Runs with PET-MAD-S 1.6 in UPET are used to find the biaxial strain in the (001) plane at which the strain normal to the plane of CsKY2Cd2N4 (I-42m) equals -0.65 % within 0.07 %. Calculations are available only at the following settings: -1.6, -0.8, +0.8 and +1.6 %.

At -0.8 %, the result is 0.33 %.
The value so far is too high. Since a crystal that is stretched in a plane usually gets thinner across it, the next run moves to +0.8 %, which gives -0.32 %.
The last two runs, joined by a straight line, point to about +1.61 %. The run at +1.6 %, the nearest setting, gives -0.67 %.
That falls within the tolerance, which ends the search. It took three runs in total.